Calculations with PET-MAD-S 1.6 in UPET are used to find the biaxial strain in the (001) plane that gives Si3Ge4Sn (Cm) a density of 4.460 g/cm³, with a tolerance of 0.010 g/cm³. Runs are available at -0.8, 0, +0.8 and +1.6 % and at no intermediate or further settings.

Starting at 0 %, the calculated value is 4.437 g/cm³. The result so far is too low. Since stretching a crystal usually lowers its density, the next run used -0.8 %, which gave 4.486 g/cm³. No available setting meets the target. The neighbouring settings -0.8 % and 0 % give results on either side of 4.460 g/cm³, both outside the tolerance. 0 % comes closest with 4.437 g/cm³, and linear interpolation places the target at about -0.38 %.